A search is made among 13 crystals that contain indium for an effective electron mass of 0.238 mₑ, within 0.010 mₑ. One candidate at a time is calculated, with PBEsol in the unnamed code. Earlier calculations give the following values of minimum direct gap for the candidates.

```
candidate   structure  minimum direct gap (eV)
ScAl2InO6      P2_1/c                    2.564
ZnAlInO4         Imma                    2.133
ScIn3N4          P3m1                    0.575
YSc3InN5          R3m                    1.260
Ga2In3P5         Imm2                    0.853
AlGaIn2S6       P-6m2                    0.372
K2InBO4         F-43m                    2.024
In4Te5O            Cm                    0.520
ScInCdO4          R3m                    1.273
Ga2InP3         I-4m2                    1.140
AlIn4As2P3        R3m                    0.348
Al2In4As5P       P3m1                    0.313
In2Pb3O5F2     I4/mmm                    2.124
```

Among crystals that contain indium, a larger minimum direct gap has mostly gone with a larger effective electron mass in earlier results. The choice is guided by this.

First candidate: Al2In4As5P. Result: 0.034 mₑ.

Too low. Next comes ScInCdO4, whose minimum direct gap is larger (1.273 eV). Result: 0.239 mₑ.

This crystal matches the target, so the search is stopped. Total: two runs.